The task is to find which of 9 crystals that contain aluminium has a Young's modulus of 70 GPa, within 5 GPa. The Young's modulus is calculated for one candidate at a time, with MACE-MPA-0 in MACE.

Earlier calculations give the volume per atom of each candidate. The table lists them.

```
candidate           volume per atom (Å³)
Al3Ni2Cu (Pm)                       12.9
AlInFe2Co4 (R-3m)                   12.5
TiTaAl2 (C2/m)                      16.3
Al2Co (I4/mmm)                      12.6
AlAg6Sn (Pmm2)                      18.3
Al4GaSb2As3 (R3m)                   25.8
BaCaAl4Ga4 (Cmmm)                   21.6
Al2In2Sb3As (Cmm2)                  31.1
Al3SbAsP (Cm)                       24.2
```

Earlier results for crystals that contain aluminium show a trend. Those with a larger volume per atom mostly have a lower Young's modulus. This guides the choice. The rule applies only to crystals that contain aluminium. TiTaAl2 is calculated first. Its Young's modulus is 175 GPa. That is too high. The next candidate has a larger volume per atom. It is Al4GaSb2As3, with a volume per atom of 25.8 Å³. It gives 72 GPa. This is the crystal sought. The search is complete.